We determine the strain along [100] under uniaxial stress for which the band gap of Ca2TaAlO6 (I4/m) equals 3.88 eV within 0.01 eV, and we do so by running LDA calculations in VASP 6.6.1. For this question, the available settings are -3, -2, -1 and 0 %, and we cannot compute any values in between.

We start at 0 % and obtain 4.01 eV.

I start at one end of the range, and the result is too high. This leaves settings on one side only. With -1 %, the value becomes 3.99 eV.

The last change helps but falls short, so the next run goes further, to -2 %. It yields 3.97 eV.

Since the last step brings us closer without reaching the target, we go on to -3 %, which gives 3.88 eV.

Since the value is within the tolerance, the search ends.

Here are all the runs described above, listed from first to last:

| strain (%) | band gap (eV) |
|---|---|
| 0 | 4.01 |
| -1 | 3.99 |
| -2 | 3.97 |
| -3 | 3.88 |